Which of the crystals that contain gallium has the wanted estimated Vickers hardness

Candidates are 10 crystals that contain gallium. Want estimated Vickers hardness at 5.7 GPa, within 0.2 GPa. SevenNet-0 in SevenNet, one at a time.

Earlier calculations give the volume per atom of each candidate. They are listed below.

```
candidate	volume per atom (Å³)
Ga4Sb3P (P-43m)	27.42
Ga3InSb2P2 (R3m)	26.67
Ga3InAs2P2 (Fmm2)	23.39
GaIn4Sb3As2 (Cm)	32.32
Ga2InSb3 (Cm)	32.20
Ga4As3P (Amm2)	22.94
AlGa3In2Sb6 (P3m1)	32.17
GaInSb2 (F-43m)	33.28
AlGa3InN5 (Imm2)	12.28
Al10GaInP6N6 (P1)	15.48
```

For crystals that contain gallium, a larger volume per atom mostly goes with a lower estimated Vickers hardness. That is from earlier results. We use it to pick the next candidate.

Ga3InSb2P2 first. Result: 2.9 GPa. Under target, so smaller volume per atom next. Candidate Ga4As3P, volume per atom 22.94 Å³. Result: 4.3 GPa. This is below the target, so a crystal with a smaller volume per atom is next: Al10GaInP6N6, with 15.48 Å³. It gives 5.4 GPa. From the last two results, a straight line points to a volume per atom of about 13.45 Å³. Ran AlGa3InN5 (12.28 Å³): 12.2 GPa. Search stopped. The results so far and the search rule say the wanted crystal should have a volume per atom between 12.28 Å³ and 15.48 Å³. No untried candidate falls in that range. Closest result: Al10GaInP6N6, with 5.4 GPa.